**Search among crystals of three elements for a given maximum zone-centre phonon frequency without LO shift**

For 15 crystals of three elements, the aim is to find one with a maximum zone-centre phonon frequency without LO shift of 470.7 cm⁻¹ (tolerance 20.0 cm⁻¹). The maximum zone-centre phonon frequency without LO shift was obtained one candidate at a time, using PBEsol in the unnamed plane-wave code.

For each candidate, volume per atom is already known from earlier calculations and is listed here:

```
candidate	structure	volume per atom (Å³)
AlIr2W	P4/mmm	14.0
CaNiCl3	cubic perovskite	19.5
TiTaW2	P4mm	16.2
ThCs2F6	P-62m	18.9
Y3Zn2Pd	P4/mmm	21.4
Hf2WC3	I4/mmm	11.4
Ga4PN3	P-43m	13.3
RuMoGe	P-6m2	14.3
TiAl2Ru3	P4/mmm	13.5
VZn2N3	Cmc2_1	11.3
Lu3InN4	I4/mmm	13.0
Ti3Ta3Si4	Amm2	15.1
ZrHfO4	C2/m	14.1
HfTaGe	I4/mmm	17.9
ZrHf3N4	P4/mmm	11.5
```

Previous results on crystals of three elements were used as a guide. For these, a larger volume per atom has mostly been accompanied by a lower maximum zone-centre phonon frequency without LO shift.

Starting with ThCs2F6, a value of 438.0 cm⁻¹ is found.

As the result is below the target, TiTaW2 was chosen next for its smaller volume per atom (16.2 Å³). This gives 280.6 cm⁻¹.

With TiTaW2, the value moved away from the target, which the rule of thumb did not predict. Volume per atom therefore does not account for everything, and more candidates are tried. To bring the result up, Lu3InN4 was tried, having a smaller volume per atom of 13.0 Å³. It gives 479.9 cm⁻¹.

The search therefore stops here, since this is the crystal that was sought.